Find one of 9 crystals of 5 elements whose mean nearest-neighbour distance is 2.99 Å, within 0.04 Å. You compute the candidates one after another using PBE+D3 in CP2K. The mean atomic mass is known for all candidates and appears in the following table.

<table>
<tr><th>candidate</th><th>structure</th><th>mean atomic mass (u)</th></tr>
<tr><td>CsRbCaZnBr6</td><td>F-43m</td><td>80</td></tr>
<tr><td>AlGaIn2AsP3</td><td>Pmm2</td><td>62</td></tr>
<tr><td>Al3InSb2AsP</td><td>Cm</td><td>68</td></tr>
<tr><td>K2InTlSe2O2</td><td>Pmm2</td><td>73</td></tr>
<tr><td>LuAlGaInO6</td><td>Cm</td><td>48</td></tr>
<tr><td>Al3In5Sb4As2P2</td><td>Cm</td><td>85</td></tr>
<tr><td>Cs2Pb2I3Br2Cl</td><td>Fmmm</td><td>126</td></tr>
<tr><td>LiAgSnSbAs</td><td>Pmm2</td><td>86</td></tr>
<tr><td>Li2H4BrClO2</td><td>P2_1/m</td><td>17</td></tr>
</table>

Past results for crystals of 5 elements guide the search. In these crystals a higher mean atomic mass mostly means a larger mean nearest-neighbour distance. First you compute Al3In5Sb4As2P2 and get 2.57 Å. Since the value falls short of the target, Cs2Pb2I3Br2Cl comes next, with a higher mean atomic mass of 126 u. It gives 3.26 Å. Since the value exceeds the target, LiAgSnSbAs comes next, with a lower mean atomic mass of 86 u. It gives 2.69 Å. After three runs, the search stops. The results and the search rule put the mean atomic mass of the wanted crystal between 86 u and 126 u. No untried candidate falls in this window, so the search returns no crystal. Of all results, Cs2Pb2I3Br2Cl comes closest, with 3.26 Å.